In this example, the question is which of 11 crystals of space group P3m1 has a minimum direct gap of 3.181 eV, within 0.100 eV. We calculate the minimum direct gap for one candidate at a time, using optB86b-vdW in VASP. These calculations start from structures that had already been relaxed with r2SCAN.

The following table shows the mean atomic mass of each candidate, known in advance.

| candidate | mean atomic mass (u) |
|---|---|
| Sn3TeSeS | 99.13 |
| MgZn2O3 | 33.84 |
| SiGe5 | 65.21 |
| GeSn2Te2Se | 107.37 |
| Si5GeC6 | 23.76 |
| ScGaN2 | 35.67 |
| Al6Sb2AsP3 | 47.77 |
| Al5GaP6 | 32.54 |
| LaScO3 | 46.37 |
| Al5GaAs6 | 54.51 |
| CaGaGeH | 45.86 |

Earlier results for crystals of space group P3m1 show that those with a higher mean atomic mass mostly have a smaller minimum direct gap. We can use this to guide the choice.

Starting with ScGaN2, the calculation yields 2.237 eV. This is too low, so a crystal with a lower mean atomic mass is taken next: Si5GeC6, with 23.76 u. It gives 3.147 eV. Here we have found the crystal we wanted, after two runs.